The task is to find which of 11 crystals that contain iron has a formation energy of −0.4154 eV/atom, within 0.0200 eV/atom. We calculate the formation energy for one candidate at a time with SevenNet-l3i5 in SevenNet.

Here are the mean nearest-neighbour distances of the candidates, all from earlier calculations.

<table>
<tr><th>candidate</th><th>structure</th><th>mean nearest-neighbour distance (Å)</th></tr>
<tr><td>FeCo6RuSi8</td><td>R3</td><td>2.323</td></tr>
<tr><td>V2MnFe</td><td>P4/mmm</td><td>2.483</td></tr>
<tr><td>AlFeCo2</td><td>Heusler</td><td>2.470</td></tr>
<tr><td>TaFeS4</td><td>Cmmm</td><td>2.281</td></tr>
<tr><td>ScNbFe2Mo2</td><td>Imm2</td><td>2.639</td></tr>
<tr><td>FeCu2SnSe4</td><td>I-42m</td><td>2.450</td></tr>
<tr><td>FeNi2S4</td><td>spinel</td><td>2.165</td></tr>
<tr><td>FeNi2Pt</td><td>P-6m2</td><td>2.496</td></tr>
<tr><td>CrFeCoMo3B4</td><td>Pm</td><td>2.082</td></tr>
<tr><td>TiTaFe2</td><td>Heusler</td><td>2.611</td></tr>
<tr><td>MnFe</td><td>CsCl type</td><td>2.431</td></tr>
</table>

Earlier results for crystals that contain iron show that those with a larger mean nearest-neighbour distance mostly have a higher formation energy. We use this to guide the choice.

We start with MnFe, which gives 0.0756 eV/atom. To bring the result down, we choose CrFeCoMo3B4, whose mean nearest-neighbour distance of 2.082 Å is smaller. Its result is −0.4082 eV/atom. Its value is close enough to −0.4154 eV/atom, which makes it the crystal we wanted. The search took two runs.